At which share of Sc replaced by Ga does the volume per atom of LaScTe3 (P3m1) come to 37.718 Å³, within 0.200 Å³? This was determined from PBE+D3(BJ) calculations in VASP. Only a fixed set of settings can be used for the runs, namely 0, 33.3, 66.7 and 100 %.

The first run, at 100 %, gives 34.479 Å³. The first run was made at an extreme of the available settings, and its result was too low. Only settings on one side therefore remain, so 33.3 % was tried next. This gave 36.907 Å³. The linear estimate based on the last two points is about 11 %. Since 0 % is the nearest setting that can be used, it was run next and yields 37.847 Å³. The result is close enough to the target of 37.718 Å³, and three runs were needed in total.